The volume per atom of NbCo6W (P4/mmm) should come to 11.652 Å³ (tolerance 0.020 Å³). The biaxial strain in the (001) plane is varied, and each setting is calculated with PET-MAD-S 1.6 in UPET. We can set up runs at 0, +1.2, +2.4 and +3.6 % and at no other setting.

The first setting tried is 0 %, which gives 11.495 Å³.

So far the value is too low. Known from physics: stretching a crystal usually gives it more volume. Next run uses +2.4 % and gives 11.802 Å³.

Drawing a straight line through the two latest results points to roughly +1.2 %. At +1.2 %, the nearest setting, the value is 11.650 Å³.

Close enough to 11.652 Å³. Stopped after three runs.

Each run from the steps above appears here in sequence.

```
strain (%)  volume per atom (Å³)
0                         11.495
2.4                       11.802
1.2                       11.650
```